11 films that contain selenium are candidates. Target electron affinity: 3.799 eV, within 0.030 eV. Each is calculated in turn with PBE in VASP. Before these runs, each structure was relaxed with PBEsol. The band gap of each candidate is known from earlier calculations.

```
candidate           crystal structure                     film  band gap (eV)
Pb4SeS3(10-10)                   R-3m                    6.1 Å          0.432
Pb4TeSe2S(100)                   C2/m                   21.3 Å          0.600
ZrHfSe2O2(010)                      –   7 Å, Se at the surface          0.217
CdSe(10-10)                  wurtzite                    3.7 Å          1.752
Cd2SeS(11-20)                    P3m1                    6.3 Å          1.929
InCuSeS(11-20)                   P3m1                    6.0 Å          0.565
Ge3Sn3Te3SeS2(010)                 Cm                   18.6 Å          0.525
ZnSe(10-10)                  wurtzite                   13.8 Å          1.682
Ge2SnSe3(11-20)                  P3m1                    4.0 Å          1.004
Zn3TeSe2(10-10)                     –  10 Å, Te at the surface          1.159
GeSnTeSe(11-20)                   R3m                    8.4 Å          0.593
```

Among films that contain selenium, a larger band gap has mostly gone with a smaller electron affinity in earlier results. The choice follows this.

Start with Pb4SeS3(10-10). Its electron affinity is 4.116 eV. This is too high, so a crystal with a larger band gap is taken next: Zn3TeSe2(10-10), whose band gap is 1.159 eV. It gives 3.635 eV. By a straight line through the last two points, the target lies near 0.911 eV in band gap. Ge2SnSe3(11-20) (1.004 eV) is nearest and gives 3.780 eV. This crystal meets the target of 3.799 eV within tolerance. Search ends.